We want to find the pressure at which ZrTiSi2 (Pmmn) has a mean nearest-neighbour distance of 2.574 Å, give or take 0.003 Å. To get there, we run PET-OMat-S in UPET 0.3.1. We can only run it at 0, 4, 8 and 12 GPa, so those are the settings to pick from.

At 8 GPa, the result is 2.587 Å. We know that pressure usually brings the atoms closer together. With the current value too high, the sensible next step is 12 GPa, and that gives 2.572 Å. At 12 GPa the result is 2.572 Å, within range of 2.574 Å. We're done after two runs. For the record, interpolation between the runs puts exactly 2.574 Å at about 11.47 GPa.